# Pressure required for a target volume per atom of Ga2InAs3 (Imm2)

Target: a volume per atom of 23.63 Å³ for Ga2InAs3 (Imm2), within 0.03 Å³, set by pressure. Runs use LDA in SIESTA. Runs can be performed at 0, 0.5, 1, 1.5 and 2 GPa and at no other setting.

The first run, at 1 GPa, gives 23.81 Å³.

Because pressure lowers the volume per atom, a value that is too high calls for a move to 1.5 GPa. That setting gives 23.65 Å³.

The result is within the tolerance, so the search stops here, after two runs.